# Screening films that contain rubidium for ionisation energy

The target is an ionisation energy of 5.62 eV, within 0.20 eV, among 13 films that contain rubidium. Each candidate is calculated in turn with PBEsol, using GPAW 26.7.0.

The table lists the band gap for each candidate, known from earlier calculations.

| candidate | crystal structure | film | band gap (eV) |
|---|---|---|---|
| Rb2LiRhCl6(10-10) | P-3m1 | 11.9 Å | 1.678 |
| RbK2Br3(001) | – | 10 Å, K at the surface | 4.216 |
| Rb4PdPtC4(11-20) | P-3m1 | 10.7 Å | 1.061 |
| RbI(110) | CsCl type | 12.3 Å | 3.201 |
| RbAuS(100) | – | 10 Å, Au at the surface | 1.861 |
| Rb2S(010) | Pnma | 10.1 Å | 1.635 |
| RbBr(110) | CsCl type | 8.6 Å | 3.639 |
| CsRb3CuIrC4(11-20) | P3m1 | 10.9 Å | 0.671 |
| RbHfAgTe3(010) | P2_1/m | 4.2 Å | 1.422 |
| Rb2SnCl6(111) | Fm-3m | 11.7 Å | 2.660 |
| Rb2CaH4(001) | I4/mmm | 14.6 Å | 3.022 |
| Cs3Rb3IBr2Cl3(100) | Cmm2 | 8.7 Å | 3.690 |
| CsRb2K3Br6(11-20) | – | 7 Å, Rb at the surface | 3.896 |

Earlier results for films that contain rubidium show that those with a larger band gap mostly have a higher ionisation energy. This guides the choice among the candidates.

The first candidate is CsRb3CuIrC4(11-20), with an ionisation energy of 1.93 eV. The value is below the target. A candidate with a larger band gap, RbBr(110) at 3.639 eV, gives 5.22 eV. On a straight line through the previous two results, the target falls at a band gap of about 4.000 eV. Next is CsRb2K3Br6(11-20) (3.896 eV), giving 5.62 eV. This is the crystal the search was looking for, found after three runs.